**Determination of the pressure that sets the mean nearest-neighbour distance of Sc2InN3 (Immm)**

This search looks for the pressure that gives Sc2InN3 (Immm) a mean nearest-neighbour distance of 2.229 Å, allowing 0.001 Å. All runs are done in UPET 0.3.1 with PET-MAD-S 1.6. The settings at which a run can be performed are 0, 2, 4 and 6 GPa, and no intermediate values are available.

At 2 GPa, the first calculation yields 2.236 Å. With the result too high, the search turns to the side indicated by physics: pressure usually brings the atoms closer together. Accordingly, 4 GPa is run next and returns 2.229 Å. The value is within the tolerance. The search ends.